## Finding the biaxial strain in the (110) plane that gives ZrVIrSi2 (I-4m2) a set in-plane stress

The biaxial strain in the (110) plane is sought at which the in-plane stress of ZrVIrSi2 (I-4m2) comes to 2.728 GPa (tolerance 0.600 GPa). Method: PBEsol in VASP 6.6.1. The search is restricted to the settings -2, -1, +1 and +2 %.

Start at -1 %, which gives -3.122 GPa.

The value is too low. Since more stretching needs more tensile stress, the next setting is +1 %, which gives 2.965 GPa. This lies within the tolerance. Done after two runs.